# A wanted effective hole mass among crystals of three elements

The question is which of 12 crystals of three elements comes within 0.070 mₑ of an effective hole mass of 2.023 mₑ. Calculations with rSCAN in VASP 6.6.1 check one candidate at a time. All structures were relaxed with r2SCAN before these calculations.

The minimum direct gap of each candidate is known from earlier calculations and appears below.

```
candidate  structure  minimum direct gap (eV)
Zn5HgTe6          Pm                      1.2
TlCu7O4         C2/m                      0.8
Si14GeSn       P-4m2                      0.5
InCu7O4         C2/m                      0.7
ZrSnS4          Imma                      0.7
NaCu7O4         C2/m                      1.1
TaNbO5          Pmm2                      2.9
TaNbSe5         Pmm2                      0.9
LaBiO3         P-3m1                      2.9
Ta2Nb4O15         Cm                      3.1
Zn6Se5S           Cm                      1.9
AlBiO3         P-3m1                      2.0
```

The choice follows a trend seen in earlier results for crystals of three elements. Those with a larger minimum direct gap mostly have a larger effective hole mass.

1. The first calculation treats AlBiO3 and yields 1.372 mₑ.
2. The value is too low. Next comes TaNbO5, with a larger minimum direct gap of 2.9 eV, and it gives 1.996 mₑ.

The result matches the target of 2.023 mₑ within the tolerance. This is the crystal the search looks for.